Adjustment of the density of Bi2SeO5 (Aem2) by biaxial strain in the (010) plane

The question addressed here is what biaxial strain in the (010) plane gives Bi2SeO5 (Aem2) a density of 7.242 g/cm³, within 0.030 g/cm³. It is answered by a sequence of rVV10 calculations in the unnamed code. Calculations are available only at the following settings: 0, +1.5, +3 and +4.5 %.

A first calculation at 0 % returns 7.290 g/cm³. So far the result is too high. It is known that stretching a crystal usually lowers its density. The search therefore moves to +3 %, which yields 7.016 g/cm³. With the target enclosed by the runs at 0 % and +3 %, the following calculation is made at the intermediate setting +1.5 %, giving 7.154 g/cm³. Between the neighbouring settings 0 % and +1.5 % the result passes the target of 7.242 g/cm³, but neither setting comes within the tolerance. The setting 0 % gives the closest value, 7.290 g/cm³. Interpolating linearly, the target would be reached at roughly +0.5 %.